The task is to find, among 8 crystals of space group P2, a crystal whose effective hole mass is 2.060 mₑ, within 0.070 mₑ. Each candidate is calculated in turn with LAK as implemented in VASP. Relaxation of the crystal structures had been carried out earlier, with r2SCAN.

The minimum direct gap of each candidate is known from earlier calculations and is listed in the following table.

| candidate | minimum direct gap (eV) |
|---|---|
| Lu2TaNbO8 | 4.2 |
| Ga8As5P3 | 1.9 |
| La2TaNbO8 | 4.3 |
| LaLuTaNbO8 | 4.3 |
| In8As5P3 | 0.9 |
| Y2TaNbO8 | 4.4 |
| YScTaNbO8 | 4.5 |
| Al8As5P3 | 2.2 |

Among crystals of space group P2, a larger minimum direct gap has mostly gone together with a larger effective hole mass in earlier results, and the choice of candidates is guided by this.

For In8As5P3, the first candidate, the effective hole mass comes out as 0.145 mₑ. Since the result is too low, the next candidate should have a larger minimum direct gap. We choose Lu2TaNbO8, with 4.2 eV, and obtain 1.815 mₑ. Because this is too low, the search moves to YScTaNbO8, a crystal with a larger minimum direct gap of 4.5 eV. Its result is 2.070 mₑ. This crystal is therefore the one that was sought, and the search ends after three runs.